Target: an electron affinity of 3.001 eV, within 0.060 eV, among 12 films with (11-20) faces that contain tin. Candidates were calculated one by one with HSE06@PBE in GPAW 26.7.0. Relaxation of the structures had been done with PBEsol ahead of these runs.

For each candidate, the band gap from earlier calculations is as follows:

| candidate | crystal structure | film | band gap (eV) |
|---|---|---|---|
| Sn3Te2Se(11-20) | P-3m1 | 8.7 Å | 0.81 |
| GeSnTeSe(11-20) | R3m | 4.2 Å | 1.23 |
| GeSnSeS(11-20) | R3m | 8.0 Å | 1.24 |
| Sn2SeS(11-20) | R-3m | 8.3 Å | 1.21 |
| Zn5Cd3Sn2O10(11-20) | – | 8 Å, Sn at the surface | 2.18 |
| SiSn(11-20) | P3m1 | 6.4 Å, H-capped | 2.04 |
| SnPbTeSe(11-20) | R3m | 6.6 Å | 0.69 |
| Sn2PbTe2Se(11-20) | P3m1 | 4.4 Å | 1.41 |
| Sn2TeSe(11-20) | R-3m | 8.7 Å | 0.90 |
| Cs2SnF6(11-20) | P-3m1 | 9.4 Å | 7.55 |
| NaSnN(11-20) | P6_3mc | 5.0 Å | 1.37 |
| SnPbSe2(11-20) | R-3m | 8.5 Å | 1.24 |

Earlier results for films with (11-20) faces that contain tin suggest that the electron affinity is mostly smaller where the band gap is larger, and the search uses this as a guide.

The search starts with Cs2SnF6(11-20), giving 2.354 eV. Since the value falls short, we chose SiSn(11-20), with a smaller band gap of 2.04 eV, and obtained 3.028 eV. This crystal matches the target of 3.001 eV, and the search stops.